### Finding the share of Mg replaced by Cd at which CaMg2Sb2 (P-3m1) reaches a given Poisson's ratio

Here it is shown how the share of Mg replaced by Cd can be found at which the Poisson's ratio of CaMg2Sb2 (P-3m1) equals 0.2378 to within 0.0040. Each run is a calculation with PBEsol in VASP. It should be kept in mind that runs are possible at 0, 25, 50, 75 and 100 % and at no other settings.

At 25 %, the first run gives 0.2463.

So far the value is too high. One run is not enough to show which way to go, so the calculation is repeated at 0 %, giving 0.2354.

The result is close enough to the target, 0.2378, and no further runs are needed. In total, two runs were made.

If the runs are interpolated, exactly 0.2378 would be reached at about 5.5 %.